Among 12 crystals of space group Pmm2 that contain nitrogen, we seek one whose mean nearest-neighbour distance is 1.971 Å within 0.009 Å, calculating candidates one by one with PET-MAD-S 1.6 in UPET. The candidates, together with their mean atomic mass, already known, are set out below.

| candidate | mean atomic mass (u) |
|---|---|
| TaWMo2N4 | 77 |
| InBSbN | 65 |
| NbMo3C2N2 | 54 |
| AlGaPN | 35 |
| HfNb2MoN4 | 65 |
| TiWCN | 64 |
| ScAl2InN4 | 34 |
| GaIn3Sb3N | 99 |
| AlInSbN | 69 |
| Hf2Ti2CN3 | 63 |
| TaWN2 | 98 |
| GaAl3N4 | 26 |

Which candidate to try is decided with reference to crystals of space group Pmm2 that contain nitrogen, for which earlier work shows that a higher mean atomic mass is mostly accompanied by a larger mean nearest-neighbour distance.

For AlGaPN, the first crystal calculated, the mean nearest-neighbour distance is 2.066 Å. The value lies above the target, and GaAl3N4, whose mean atomic mass of 26 u is lower, is tried next. The result is 1.897 Å. A linear estimate places the target at a mean atomic mass of about 30 u, and the remaining candidate nearest to it is ScAl2InN4, whose mean atomic mass is 34 u. Its result is 1.967 Å. This is the crystal that was sought, and the search ends after three runs.